Goal: a volume per atom of 11.35 Å³ for SrCaRu2O6 (Amm2), within 0.01 Å³, by choice of strain along [010] under uniaxial stress. The runs are done with PBEsol in VASP. Only the settings -3, -2, -1 and 0 % are available for runs.

At 0 %, the first calculation yields 11.40 Å³. It is known that stretching a crystal usually gives it more volume. The value so far is too high, so the next run uses −2 %, with a result of 11.29 Å³.

Fitting a straight line to the last two results puts the target near −0.9 %. The run at −1 %, the nearest setting, gives 11.35 Å³. The result lies within the tolerance, and the target of 11.35 Å³ is met after three runs.